**Matching the band gap of Al2GaBN4 (Pm) to a target value through the pressure**

Calculations with AM05 in SIESTA are used to find the pressure at which Al2GaBN4 (Pm) has a band gap of 3.477 eV, to within 0.020 eV. Relaxation of the structures had been carried out beforehand with PBE. Calculations are available for 0, 3, 6 and 12 GPa only.

At 12 GPa, the first run yields 3.647 eV.

The first run was made at the extreme setting and gave a value that is too high, so only settings on one side remain. The next run, at 6 GPa, gives 3.470 eV.

This is within the tolerance, and the search is ended.

An interpolation between the runs gives about 6.24 GPa as the setting for exactly 3.477 eV.